### Search among films that contain tellurium for a given work function

Calculations with PBE in the unnamed plane-wave code, one candidate at a time, look for a work function of 4.82 eV within 0.02 eV among 10 films that contain tellurium.

Known mean nearest-neighbour distances of the candidates, taken from earlier calculations, are listed below.

| candidate | crystal structure | film | mean nearest-neighbour distance (Å) |
|---|---|---|---|
| Fe2TeO6(001) | P4_2/mnm | 4.5 Å | 1.88 |
| PtTeSe(11-20) | P3m1 | 5.9 Å | 2.54 |
| CdSnTe3(11-20) | R3m | 6.6 Å | 2.81 |
| Ag5Te2Se3(110) | – | 10 Å, Te at the surface | 2.60 |
| Pd3Te4Se2(10-10) | – | 11 Å, Se at the surface | 2.63 |
| InMo3Te3(0001) | P6_3/m | 11.5 Å | 2.81 |
| Pt3Te4Se2(010) | Cm | 6.0 Å | 2.56 |
| Pt3Te4(10-11) | R-3m | 3.5 Å | 2.59 |
| TlBiTe2(10-10) | R-3m | 4.0 Å | 3.07 |
| CrAgTe2(11-20) | R3m | 6.2 Å | 2.69 |

In earlier results for films that contain tellurium, mean nearest-neighbour distances and work functions mostly move in opposite directions: a larger mean nearest-neighbour distance usually means a smaller work function. This guides the choice. Starting with Pd3Te4Se2(10-10): work function 5.21 eV. The result is too high, which points to a larger mean nearest-neighbour distance. The next candidate is therefore TlBiTe2(10-10), with a mean nearest-neighbour distance of 3.07 Å, and it gives 4.83 eV. Close enough to 4.82 eV, so this is the crystal sought.